Among 9 crystals of space group C2, we search for a minimum direct gap of 2.621 eV, with a tolerance of 0.080 eV. The minimum direct gap is calculated for one candidate after another, with PBE in GPAW 26.7.0. The relaxation of the structures was done beforehand, with PBEsol.

Below is the known mean atomic mass for each candidate.

\begin{tabular}{lr}
\hline
candidate & mean atomic mass (u) \\
\hline
Ga3In5S8 & 64.98 \\
MgHgAs2O7 & 44.25 \\
SiSe2 & 62.01 \\
MgZnAs2O7 & 31.96 \\
ZnIn2Te2Se2 & 101.17 \\
MgCdAs2O7 & 36.23 \\
LiAgP2S6 & 36.91 \\
Si3Ge5Sn2 & 68.48 \\
AgAsO2 & 53.70 \\
\hline
\end{tabular}

The choice was guided by earlier results for crystals of space group C2. In that group, those with a higher mean atomic mass mostly have a smaller minimum direct gap.

1. Our first candidate is Ga3In5S8, with a calculated minimum direct gap of 0.999 eV.
2. This is too low. So we pick a crystal with a lower mean atomic mass: MgZnAs2O7, with 31.96 u. It gives 2.846 eV.
3. A linear estimate from the last two results gives a mean atomic mass of about 35.98 u. MgCdAs2O7 is the closest of the remaining candidates, with 36.23 u. It gives 2.591 eV.

This is within the tolerance. So this crystal is the one, found after three runs.